**Finding the biaxial strain in the (0001) plane that gives MnNiP (P-62m) the wanted volume per atom**

This search looks for the biaxial strain in the (0001) plane that gives MnNiP (P-62m) a volume per atom of 10.79 Å³, within 0.02 Å³. All runs use LDA in GPAW 26.7.0. The available settings are -1.5, 0, +1.5 and +3 %, and no others can be run.

At 0 %, the first calculation gives 10.64 Å³. So far the result is too low. The physics helps here: stretching a crystal usually gives it more volume. Following that, we go to +3 %, which gives 10.90 Å³. A straight line through the last two runs reaches the target at about +1.7 %. The nearest available setting is +1.5 %, which gives 10.78 Å³. This is close enough to the target of 10.79 Å³, which ends the search after three runs.

Here are all the runs described above, in the order we did them:

```
strain (%)  volume per atom (Å³)
0                          10.64
3                          10.90
1.5                        10.78
```